At which biaxial strain in the (001) plane does the volume per atom of MgZnAl4O8 (Cm) reach 9.50 Å³, within 0.01 Å³? We answer this with rigid-ion Morse calculations in LAMMPS 22 Jul 2025. The calculations can be run at -1.5, -0.75, 0, +0.75 and +1.5 % and at no other settings.

The search begins at 0 %, with a result of 9.58 Å³. The value so far is too high. Since stretching a crystal usually gives it more volume, the next setting is -1.5 %, which gives 9.50 Å³. This is within the tolerance, so the search ends.